# Searching films with (11-20) faces that contain sulfur for a target electron affinity

Which of 12 films with (11-20) faces that contain sulfur has an electron affinity of 3.5 eV, within 0.1 eV? Candidates are calculated one at a time with PBE in GPAW.

Previous calculations give these band gaps for the candidates.

| candidate | crystal structure | film | band gap (eV) |
|---|---|---|---|
| NaYS2(11-20) | R-3m | 6.0 Å | 1.69 |
| MgZn2CdS4(11-20) | P3m1 | 7.9 Å | 2.39 |
| GaAuTeS(11-20) | R3m | 4.3 Å | 1.84 |
| ZnCd2SeS2(11-20) | P3m1 | 4.1 Å | 2.18 |
| AlInS3(11-20) | R3c | 12.7 Å | 1.46 |
| ZnHgS2(11-20) | P3m1 | 6.0 Å | 1.81 |
| Zn2CdHgS4(11-20) | P3m1 | 8.0 Å | 1.69 |
| In2CS(11-20) | R3m | 11.5 Å | 0.31 |
| Li4SeS(11-20) | R-3m | 6.2 Å | 2.97 |
| KYS2(11-20) | R-3m | 4.0 Å | 3.04 |
| RbYS2(11-20) | R-3m | 8.2 Å | 2.51 |
| MgCdSeS(11-20) | P3m1 | 4.2 Å | 2.71 |

Guiding the choice: in earlier results for films with (11-20) faces that contain sulfur, those with a larger band gap mostly had a smaller electron affinity.

For In2CS(11-20), the first candidate, the calculated electron affinity is 4.4 eV. Too high. Next is AlInS3(11-20), which has a larger band gap (1.46 eV), giving 4.9 eV. This goes the wrong way, with AlInS3(11-20) further from the target than the previous candidate. More than band gap matters here, and the search carries on. With the value too high, MgCdSeS(11-20) comes next for its larger band gap of 2.71 eV, and it gives 3.5 eV. That matches the target within tolerance, and the search ends with this crystal.